Candidates: 10 crystals that contain antimony. Target effective electron mass: 0.60 mₑ, within 0.01 mₑ. Method: GLLB-SC in GPAW 26.7.0, one candidate at a time. These calculations start from structures relaxed with r2SCAN+D3(BJ).

Each candidate has a band gap from earlier calculations. These are listed below.

| candidate | structure | band gap (eV) |
|---|---|---|
| Bi3SbTe5S | Cm | 0.703 |
| BiSbS3 | Cm | 1.826 |
| SbAsS3 | C2/m | 1.415 |
| Sb4Se3S3 | Pmn2_1 | 1.819 |
| SbTeI | P2_1/c | 1.657 |
| Sb2O3 | Fd-3m | 5.104 |
| SbAsS2I2 | P2_1/m | 2.446 |
| BiSb3S6 | Cm | 1.996 |
| BiSbTe3 | C2/m | 0.594 |
| BiSbS2I2 | Pmn2_1 | 2.782 |

Earlier results for crystals that contain antimony show a trend. Those with a larger band gap mostly have a larger effective electron mass. This guides the choice. SbAsS3 is calculated first. It gives 0.34 mₑ. The result is too low. Next is BiSbS2I2, with a larger band gap (2.782 eV). It gives 0.40 mₑ. That is too low. The next candidate has a larger band gap: Sb2O3, at 5.104 eV. It gives 0.60 mₑ. This crystal fits the requirement. No further candidates are needed.